Goal: find the biaxial strain in the (0001) plane that gives Si3Ge (R3m) a mean nearest-neighbour distance of 2.3767 Å, to within 0.0010 Å. Each run is a Tersoff calculation in LAMMPS. We can only run the calculations at 0, +1.5, +3 and +4.5 %.

We start at 0 %. The result is 2.3640 Å.

Because stretching a crystal usually moves its atoms apart, a result that is too low calls for a move toward +3 %. That run gives 2.3853 Å.

A linear estimate from the last two runs points to about +1.8 %. We run the nearest setting, +1.5 %, and get 2.3768 Å.

That is close enough to 2.3767 Å. The search stops after three runs.

All runs described above are listed here in order.

| strain (%) | mean nearest-neighbour distance (Å) |
|---|---|
| 0 | 2.3640 |
| 3 | 2.3853 |
| 1.5 | 2.3768 |